## Locating the biaxial strain in the (0001) plane at which ZrTiS4 (P-3m1) attains a target strain normal to the plane

This search seeks the biaxial strain in the (0001) plane for which ZrTiS4 (P-3m1) has a strain normal to the plane of 0.806 %, with a tolerance of 0.080 %. Each run is an LDA calculation performed in CP2K 2026.2. Within this study, a crystal can be evaluated at -2.4, -1.2, +1.2 and +2.4 % only.

The initial setting is +2.4 %. This gives -0.749 %.

The result up to this point is too low. Given that a crystal that is stretched in a plane usually gets thinner across it, the setting +1.2 % is examined next. It gives -0.247 %.

According to a linear estimate based on the last two runs, the target should be met at about -1.3 %. At -1.2 %, the nearest setting that can be used, the result is 0.209 %.

Although the change was in the right direction, the target was not reached. Continuing to -2.4 % yields 0.779 %.

With this result inside the tolerance, the search is complete after four runs.